What pressure gives Re2WMoTe8 (Pm) a density of 10.027 g/cm³, within 0.050 g/cm³? PBE+D3(BJ) calculations in VASP provide the answer. Calculations are available only at 0, 1.5, 3 and 6 GPa.

A first run at 0 GPa yields 9.474 g/cm³. So far the result is too low, and pressure raises the density. The search therefore continues with 3 GPa, giving 10.020 g/cm³. The result is within the tolerance, and no further run is needed.